One of 12 crystals of four elements is to be found whose electronic permittivity is 5.6, to within 0.2. PBEsol calculations in Quantum ESPRESSO 7.5 treat one candidate at a time. From earlier calculations, the candidates have the following minimum direct gaps:

```
candidate	minimum direct gap (eV)
SrCaTi2O6 (I-42m)	2.244
LiTaCu2S4 (P-42m)	2.268
AlBPN (R3m)	1.557
ZrBN2Cl (I-4m2)	2.829
BaCuSeF (P4/nmm)	1.315
ScAl2B3N6 (P31m)	3.596
Sr2TaGaO6 (Fm-3m)	3.994
NaTiCuN2 (P-4m2)	1.403
ScAl2InN4 (P-42m)	2.606
ScAl2GaN4 (P-42m)	3.346
CaLi2GeO4 (I-42m)	4.388
BaNa4S2Cl2 (P4/mmm)	2.377
```

Guide: among crystals of four elements, earlier results link a larger minimum direct gap with a lower electronic permittivity in most cases.

1. Starting with NaTiCuN2, the calculation gives 7.7.
2. To lower the result, the next crystal has a larger minimum direct gap: ScAl2InN4, 2.606 eV, giving 6.0.
3. The last two results give a linear estimate of about 2.889 eV for the minimum direct gap. Among the rest, ZrBN2Cl (2.829 eV) is nearest. It gives 6.6.
4. ZrBN2Cl moved the result away from the target, against the rule of thumb. So minimum direct gap is not all that counts. The search continues. Since the value is too high, the next candidate has a larger minimum direct gap: ScAl2B3N6, with 3.596 eV. Result: 5.8.

This is the crystal sought, and the search stops here after four runs.